**Searching among crystals that contain indium for a prescribed effective hole mass**

We seek, among 9 crystals that contain indium, a crystal with an effective hole mass of 0.657 mₑ to within 0.070 mₑ. Each candidate is calculated in turn with PBEsol+D3(BJ), using SIESTA. Before these calculations were made, the structures had been relaxed with a different method, PBE. The table below gives the band gap of every candidate, taken from earlier calculations.

| candidate | band gap (eV) |
|---|---|
| Al3GaInAs5 (R3m) | 0.3 |
| KInSe2 (I-42d) | 1.4 |
| AlGa2In3P6 (Cm) | 0.8 |
| CsInBrF2 (Imm2) | 2.9 |
| Al3InO6 (R3) | 3.4 |
| Al3GaIn2N6 (P3m1) | 1.1 |
| InPS4 (I-4) | 2.3 |
| AlGaIn2O6 (P-6m2) | 1.5 |
| AlGa2In3N6 (Cm) | 0.6 |

In earlier results for crystals that contain indium, the band gap and the effective hole mass have mostly risen together, so that a larger band gap points to a larger effective hole mass. This serves as a guide for the search.

We begin with AlGa2In3N6, for which the calculation gives 0.244 mₑ. Since the result falls short of the target, we turn to a larger band gap and take Al3GaIn2N6, with 1.1 eV, which gives 0.513 mₑ. The last two results, read as a straight line, place the target at a band gap of about 1.4 eV. This points to KInSe2, the nearest of the remaining candidates at 1.4 eV, which gives 0.619 mₑ. That agrees with 0.657 mₑ within the tolerance, so this crystal is the one we were looking for.